We look for the strain along [001] under uniaxial stress that brings the volume per atom of NbWMo5 (Fmm2) to 15.645 Å³, allowing a deviation of 0.009 Å³. The runs are PBEsol calculations carried out in VASP. Calculations are available only at -1.6, -0.8, 0 and +1.6 %, so the answer has to be chosen from among these settings.

The first run, at 0 %, gives 15.673 Å³. As the value we have is too high, we use the fact that stretching a crystal usually gives it more volume to decide where to go next. This points to -1.6 %, for which the calculation gives 15.590 Å³. Drawing a straight line through the last two results, we expect the target near -0.54 %. We therefore run at -0.8 %, the closest available setting, and obtain 15.630 Å³. Although 15.645 Å³ falls between the results for the neighbouring settings -0.8 % and 0 %, neither of them comes within the tolerance, so the search ends without a match. Of the two, -0.8 % comes closest with 15.630 Å³, and interpolating linearly between them puts the target near -0.52 %.